Take 8 crystals of space group I4_1/amd. We look for a Fermi velocity of 3.93 ×10⁵ m/s, with a tolerance of 0.40 ×10⁵ m/s. We calculate one crystal after another with PBEsol in Quantum ESPRESSO 7.5. From earlier calculations, we already know the volume per atom of each candidate. Here they are.

```
candidate  volume per atom (Å³)
PtRh                      14.25
Sn                        26.79
Ge                        18.38
AlPt                      14.35
Bi                        32.44
CuPt                      13.34
AgPt                      15.71
Si                        15.00
```

Earlier results give us a hint for crystals of space group I4_1/amd. Those with a larger volume per atom mostly have a higher Fermi velocity as well. We let this guide the choice.

The first candidate is CuPt. Its Fermi velocity comes out at 2.86 ×10⁵ m/s.

We fell short. So we pick Si, which has a larger volume per atom of 15.00 Å³. The result is 12.52 ×10⁵ m/s.

Use the last two results for a linear estimate. It gives a volume per atom near 13.52 Å³. The best match left is PtRh, at 14.25 Å³, which gives 3.81 ×10⁵ m/s.

This meets 3.93 ×10⁵ m/s within the tolerance. So the search has found its crystal.